The task: find the biaxial strain in its plane that gives B2PN (single layer) a minimum direct gap of 1.404 eV, within 0.030 eV. We use PBEsol in VASP 6.6.1. Only the settings -3, -1.5, 0, +1.5 and +3 % are available for a run, and the search stays within them.

A first run at −1.5 % returns 1.556 eV. The value is too high, but one run cannot tell us the direction. So we try 0 % and obtain 1.707 eV.

The last two runs, joined by a straight line, point to about −3.0 %. At −3 %, the nearest available setting, we find 1.386 eV. The search ends here, since the result matches 1.404 eV within the tolerance.